Goal: a work function of 4.41 eV ± 0.07 eV among 15 films with (100) faces. Candidates are calculated one by one (r2SCAN, the unnamed code). Each candidate's mean nearest-neighbour distance, taken from earlier calculations, is listed below.

```
candidate	crystal structure	film	mean nearest-neighbour distance (Å)
Cu3Sb(100)	–	9 Å, Cu at the surface	2.538
HfTi2Si3(100)	–	11 Å, Hf at the surface	2.672
TiNbO4(100)	Cmmm	13.2 Å	1.909
LaRu2As2(100)	I4/mmm	8.4 Å	2.538
Ni2Cu5(100)	C2/m	8.2 Å	2.441
BaSi(100)	Cmcm	12.3 Å	2.929
Ta8Pd(100)	I4/mmm	9.6 Å	2.766
Li2Mg(100)	Cmcm	12.2 Å	2.872
Ni4PdSi2Ge(100)	–	9 Å, Pd at the surface	2.301
La2Co2SiAs(100)	–	8 Å, As at the surface	2.452
CrAl(100)	P4/nmm	11.9 Å	2.439
NiPtGe(100)	Pmmn	9.8 Å	2.354
Al6CuIrMo(100)	I4mm	8.0 Å	2.487
YCu2Si2(100)	I4/mmm	7.9 Å	2.459
Al6CuPt2(100)	I4/mmm	8.3 Å	2.480
```

In earlier results for films with (100) faces, mean nearest-neighbour distances and work functions mostly move in opposite directions, a larger mean nearest-neighbour distance going with a smaller work function. This guides the choice. For Ni2Cu5(100), tried first, the work function comes out at 4.60 eV. Too high. Next is Cu3Sb(100), whose mean nearest-neighbour distance is larger (2.538 Å). Result: 4.40 eV. This crystal is therefore the answer, found after two runs.